**Finding the biaxial strain in the (100) plane that gives CsPbBr2Cl (P4/mmm) a target volume per atom**

The target is a volume per atom of 40.5 Å³ for CsPbBr2Cl (P4/mmm), with a tolerance of 0.1 Å³, and the setting to be varied is the biaxial strain in the (100) plane. The calculations are done with SevenNet-0+D3(BJ) in SevenNet. For this question, the available settings are -1.6, -0.8, 0, +0.8 and +1.6 %. Runs at any setting in between cannot be made.

The initial run is made at 0 % and gives 40.0 Å³. So far the value is too low. Since stretching a crystal usually gives it more volume, the next setting should lie on the side that corrects this, and +1.6 % was chosen. It gave 41.1 Å³.

A linear estimate from the last two points puts the target at roughly +0.73 %. The next run is therefore made at +0.8 %, the nearest available setting, and gives 40.5 Å³. This run, at +0.8 %, reaches the target with 40.5 Å³, and the search concludes after three runs.